Using SevenNet-0 in SevenNet, we went through 14 crystals of three elements one candidate at a time, looking for one with a mean nearest-neighbour distance of 2.3787 Å, within 0.0300 Å. Below, the candidates are listed together with their known mean atomic mass.

```
candidate,mean atomic mass (u)
AlFe2O4 (Imma),28.95
CrFeAs (P-62m),60.92
AlGa5Sb6 (Cm),92.18
ZnSnP2 (I-42d),61.51
CuRhO2 (R-3m),49.61
LiNiO2 (R-3m),24.41
LaFe2Si2 (I4/mmm),61.35
NaAgSn (P6_3/mmc),83.19
Ga6As5P (Cm),68.66
CoRuSi2 (P2_1),54.04
HfCu2Si2 (I4/mmm),72.35
NbAlRu2 (Heusler),80.51
ZrHf2O6 (I4/mmm),60.47
HfTaN2 (P-6m2),96.86
```

We are guided by earlier results for crystals of three elements, in which a higher mean atomic mass mostly came with a larger mean nearest-neighbour distance. We begin with LaFe2Si2, whose mean nearest-neighbour distance comes out at 2.4697 Å. This is too high, so we turn to a crystal with a lower mean atomic mass: CuRhO2, whose mean atomic mass is 49.61 u. It gives 1.9061 Å. Drawing a straight line through the last two points, we expect the target at a mean atomic mass of roughly 59.45 u. ZrHf2O6, at 60.47 u, is the nearest of those remaining and gives 2.2038 Å. The result falls short of the target, which points to a higher mean atomic mass. We therefore take CrFeAs (60.92 u) and obtain 2.3896 Å. The result falls within the tolerance, so this is the crystal the search was after.